The question: which of 11 crystals of two elements has a maximum zone-centre phonon frequency without LO shift of 1392.22 cm⁻¹, within 10.00 cm⁻¹? We calculate the maximum zone-centre phonon frequency without LO shift with vdW-DF-cx in SIESTA, one candidate at a time. From earlier calculations we already know the volume per atom of each candidate:

```
candidate    structure  volume per atom (Å³)
GaGe       zinc blende                23.993
CuAg         CsCl type                14.291
BN                 R3m                 8.556
NaF          rock salt                13.081
MgIn3       Cu3Au type                24.581
PtSe2        CdI2 type                20.814
NiSe2        CdI2 type                18.229
HfTa2      cubic Laves                19.532
GaN        zinc blende                11.659
ZnSe          wurtzite                23.302
GaIr         CsCl type                14.129
```

Among crystals of two elements, a larger volume per atom mostly goes with a lower maximum zone-centre phonon frequency without LO shift, according to earlier results. That helps us pick the next candidate. We begin with GaGe, which gives 187.61 cm⁻¹. That is too low, so next we take a crystal with a smaller volume per atom: BN, whose volume per atom is 8.556 Å³. It gives 1386.80 cm⁻¹. This crystal meets the target, and we stop after two runs.